At which biaxial strain in the (001) plane does the mean nearest-neighbour distance of CoNi2Pd3 (Amm2) reach 2.5690 Å, within 0.0020 Å? I answer this question with calculations using PBE in SIESTA. Calculations are available only at the following settings: 0, +1, +2 and +3 %.

A first calculation at 0 % yields 2.5784 Å. I began at one end of the range of settings, and the result there was too high. All remaining candidates lie on the opposite side, so the second run uses +1 %. It gives 2.5678 Å. This meets the target of 2.5690 Å within the tolerance, which concludes the search.